A prescribed volume per atom for AuSn2Sb2 (Aea2) and the biaxial strain in the (001) plane required to reach it

It is asked at which biaxial strain in the (001) plane the volume per atom of AuSn2Sb2 (Aea2) reaches 27.01 Å³, within 0.02 Å³. The question is answered by calculations with SevenNet-0 in SevenNet. The settings open to calculation are restricted to -1, 0, +1 and +2 %.

A first calculation is made at 0 %, giving 26.85 Å³. Because the current result is too low and stretching a crystal usually gives it more volume, the search proceeds to +2 %. The value found there is 27.20 Å³. A straight line drawn through the last two points meets the target at about +0.9 %. The next run is carried out at the nearest available setting, +1 %, with the result 27.02 Å³. This value lies within the tolerance of the target, so the search is concluded after three runs.